## Identification of a crystal of prescribed maximum zone-centre phonon frequency without LO shift among crystals of three elements

Among 13 crystals of three elements, a crystal with a maximum zone-centre phonon frequency without LO shift of 497.4 cm⁻¹ (tolerance 20.0 cm⁻¹) is sought. Candidates are calculated one after the other with optB88-vdW using SIESTA 5.4.2. Values of the mean nearest-neighbour distance are available for all candidates from earlier calculations. They are set out in the following table.

```
candidate,structure,mean nearest-neighbour distance (Å)
Y4PN3,Pm-3m,2.567
LiAg3Cl4,P-43m,2.471
HfIN,R-3m,2.459
Li2GaRh,F-43m,2.604
LiScO2,P6_3/mmc,1.867
HgPbS2,P3m1,2.675
Ge2SeS,R-3m,2.798
TiSiC2,R3m,1.955
TaSbBr8,P2/m,2.581
MoTeSe,P-6m2,2.676
SrZnO2,P4/mmm,2.197
Li3PS4,I-42m,2.226
ZrSeS,P3m1,2.623
```

The choice is guided by earlier results for crystals of three elements, in which the maximum zone-centre phonon frequency without LO shift is mostly lower where the mean nearest-neighbour distance is larger.

The first crystal calculated is LiAg3Cl4, with a maximum zone-centre phonon frequency without LO shift of 361.8 cm⁻¹.

As the value lies below the target, Li3PS4 is selected, having a smaller mean nearest-neighbour distance of 2.226 Å. It gives 507.5 cm⁻¹.

The target, 497.4 cm⁻¹, is met by this crystal, which is therefore the one sought.